For TiO2 (Pnma), the thickness of a film with (001) faces is varied until the mean nearest-neighbour distance reaches 1.8490 Å within 0.0009 Å. Each run is an r2SCAN calculation in the unnamed plane-wave code. At present, the runs are limited to 4.5, 9, 13.6 and 18.1 Å.

A first calculation at 18.1 Å yields 1.8302 Å. Starting from an end of the range produced a value that was too low, so all remaining candidates lie on one side. Next in line is 13.6 Å, with a result of 1.8324 Å. The last step went the right way but not far enough, so the next run goes further, to 9 Å. It gives 1.8408 Å. Moving the same way, only further, the next run is at 4.5 Å and gives 1.8490 Å. With the target of 1.8490 Å met within the tolerance, the search ends.